### Locating a crystal of specified maximum atomic spin moment among films with (10-10) faces

Candidates are drawn from 15 films with (10-10) faces, and for each in turn the maximum atomic spin moment is calculated with PBE in GPAW 26.7.0. The aim is a value of 0.99 μB, within 0.10 μB. The table below lists the density of states near the Fermi level for each candidate, taken from earlier calculations.

| candidate | crystal structure | film | DOS within 0.2 eV of the Fermi level (states/eV per atom) |
|---|---|---|---|
| Ti9Nb2(10-10) | – | 14 Å, Nb at the surface | 1.244 |
| CoCu(10-10) | P-3m1 | 4.4 Å | 0.896 |
| NbMnP2(10-10) | P-3m1 | 8.6 Å | 0.682 |
| Fe2Si(10-10) | P-3m1 | 6.8 Å | 0.804 |
| Ti2CrN3(10-10) | P-3m1 | 10.4 Å | 0.435 |
| CrTe(10-10) | NiAs type | 14.3 Å | 0.497 |
| MnZn3O4(10-10) | – | 11 Å, Mn at the surface | 0.067 |
| Co(10-10) | hcp | 10.8 Å | 0.926 |
| Ta3V2N5(10-10) | – | 8 Å, V at the surface | 0.443 |
| Ti2Nb4C3(10-10) | – | 8 Å, Ti at the surface | 0.875 |
| Ni(10-10) | hcp | 12.9 Å | 1.977 |
| MnNiTe2(10-10) | P-3m1 | 3.5 Å | 0.690 |
| CoRu3(10-10) | – | 9 Å, Co at the surface | 1.288 |
| Fe4Ni3Ru2(10-10) | – | 10 Å, Ru at the surface | 1.246 |
| FeBC(10-10) | P6_3mc | 7.1 Å | 0.549 |

Among films with (10-10) faces, a higher density of states near the Fermi level has mostly gone with a smaller maximum atomic spin moment in earlier results, and the choice is guided by this.

MnZn3O4(10-10) is taken first. Its maximum atomic spin moment is 4.18 μB.

The result exceeds the target. The next candidate is therefore CoRu3(10-10), whose density of states near the Fermi level is higher at 1.288 states/eV per atom, and it yields 1.59 μB.

The value lies above the target, so Ni(10-10), whose density of states near the Fermi level of 1.977 states/eV per atom is higher, is calculated next, giving 0.75 μB.

The search ended without a match. On the results so far and the rule that guided the search, the wanted crystal should have a density of states near the Fermi level between 1.288 states/eV per atom and 1.977 states/eV per atom, but none of the untried candidates falls within that range. The closest result was that of Ni(10-10), at 0.75 μB.